The goal is the pressure that brings the band gap of LiInO2 (I4_1/amd) to 3.07 eV, within 0.03 eV. We calculate with rSCAN in GPAW 26.7.0. The crystal structures come from an earlier relaxation with PBEsol. A run is possible at 0, 5, 10 and 20 GPa, and at no setting in between or beyond.

We start at 0 GPa and obtain 2.54 eV. The search opens at the extreme setting, and the result falls short of the target. Settings on one side are all that is left, and the next run, at 10 GPa, yields 2.87 eV. A linear estimate from the last two runs puts the target near 16.1 GPa. We run at 20 GPa, the closest setting available, and obtain 3.08 eV. This lies within the tolerance, so the search stops.